The task is to find the biaxial strain in the (0001) plane at which the volume per atom of SiSnC2 (P6_3mc) reaches 12.639 Å³, within 0.030 Å³. Calculations with PET-OMAD-S+D3(BJ) in UPET answer it. Only -2.4, -1.6, -0.8 and 0 % can be used. Other settings are not available for runs.

First run: at 0 %, the value is 12.823 Å³. The value so far is too high. It is known that stretching a crystal usually gives it more volume. The next setting is therefore -0.8 %. It gives 12.655 Å³. This lies within the tolerance. The search took two runs.